Among 10 crystals that contain germanium, the aim is to find one whose shear modulus is 150.1 GPa, within 5.0 GPa. Each candidate is calculated in turn with PBEsol using the unnamed plane-wave code. Earlier calculations give the volume per atom of each candidate, as listed below.

```
candidate	structure	volume per atom (Å³)
CuGeAsTe	R3m	24.2
WMoSi2Ge2	P4mm	14.1
SiGeO4	Cmmm	8.6
MgGeO3	R-3	9.8
SrPdGe3	I4mm	20.2
LaPt2SiGe	Pmm2	18.5
CrFeCoGe	F-43m	11.2
MgGeN2	R-3m	9.5
Mg4SiGeSn2N8	P1	12.5
PdPtGe	I-4m2	16.2
```

The choice is guided by a trend seen in earlier results for crystals that contain germanium: those with a larger volume per atom mostly show a lower shear modulus. The calculation for PdPtGe, the first candidate, gives 44.8 GPa. To bring the value up, a crystal with a smaller volume per atom is chosen: SiGeO4, at 8.6 Å³. It gives 166.5 GPa. By a linear estimate from the last two results, the target lies near a volume per atom of 9.6 Å³. The closest remaining candidate is MgGeN2 (9.5 Å³), which gives 152.8 GPa. At 152.8 GPa, MgGeN2 meets the target, and the search is complete after three runs.